# Searching crystals of four elements for a wanted mean nearest-neighbour distance

We look for a mean nearest-neighbour distance of 2.5951 Å, within 0.0300 Å, among 11 crystals of four elements. The mean nearest-neighbour distance is calculated with rev-vdW-DF2 in VASP 6.6.1, one candidate at a time. The table below gives the known mean atomic mass of each candidate.

```
candidate     structure  mean atomic mass (u)
Hf2W2Te7Se         P3m1                141.40
TiPtTe2Se2           Cm                109.35
Al2Ga3Sb2N3         R3m                 54.87
Al2CuGeS5          P3m1                 38.94
SiPbCO             P3m1                 65.82
AlBCO              P3m1                 16.45
Nb2WMoS8           Pmm2                 60.17
Ti2MoSn2Se10         C2                 81.25
MgSiAsP             R3m                 39.57
Pt2Sn2Se7S         P3m1                101.04
AlGaIn2Te4         P3m1                104.59
```

To choose, we use what earlier results show for crystals of four elements. Those with a higher mean atomic mass mostly have a larger mean nearest-neighbour distance as well.

The first candidate is Al2CuGeS5. Its mean nearest-neighbour distance comes out as 2.4178 Å. That is too low. So next we pick a crystal with a higher mean atomic mass: Nb2WMoS8, at 60.17 u. It gives 2.4280 Å. This is too low, so we go to a crystal with a higher mean atomic mass. That is Ti2MoSn2Se10, with 81.25 u. Its result is 2.5829 Å. This is the crystal we were looking for.